Search over pressure for CuAg5As2S8 (C2), target lattice parameter an 8.024 Å within 0.003 Å, using r2SCAN in VASP. Runs are possible only at 0, 0.5, 1, 1.5 and 2 GPa.

First run at 0 GPa: 8.075 Å. The result so far is too high, and pressure usually shortens the lattice parameters. 1 GPa is therefore next and gives 8.042 Å. The last two points, joined by a straight line, give about 1.55 GPa. Closest available is 1.5 GPa, giving 8.026 Å. This is within tolerance, and the search ends after three runs.